## Adjusting strain along [100] under uniaxial stress to reach a target density in GaCuW2O8 (P2)

The aim of this series is to determine at which strain along [100] under uniaxial stress the density of GaCuW2O8 (P2) reaches 7.901 g/cm³, within 0.007 g/cm³. Calculations with PBE in VASP are used to answer this. Runs are possible at -3, -2, -1 and 0 % and at no other settings.

The initial run was made at 0 % and produced 7.825 g/cm³.

It is established that stretching a crystal usually lowers its density. Given that the value so far is too low, the next setting to examine is -2 %, and its result is 7.889 g/cm³.

The last step went in the right direction but not far enough, so the next run was made further on, at -3 %. It gave 7.922 g/cm³.

The available settings do not permit a result within the tolerance. The results for -3 % and -2 %, which are adjacent, bracket the target of 7.901 g/cm³ without either falling inside the tolerance. The setting -2 % comes nearest, with 7.889 g/cm³, and linear interpolation gives an estimate of about -2.4 % for the target.

All of the runs discussed in this section are collected below in chronological order.

```
strain (%),density (g/cm³)
0,7.825
-2,7.889
-3,7.922
```